I ask at which strain along [0001] under uniaxial stress the density of Ge3Sn (R3m) reaches 5.360 g/cm³, within 0.004 g/cm³, and answer this with GFN1-xTB calculations in tblite. I could only run calculations at -2, -1, 0, +1 and +2 %, so the answer is restricted to these settings.

A first calculation at 0 % results in 5.335 g/cm³. At this point my result was too low. It is known that stretching a crystal usually lowers its density, so the next setting I chose was -2 %, and it yielded 5.381 g/cm³. Following a straight line through the last two runs, the target should lie near -1.1 %. The nearest available setting, -1 %, gives 5.358 g/cm³. This matches the target of 5.360 g/cm³ within the tolerance, so I stopped the search after three runs.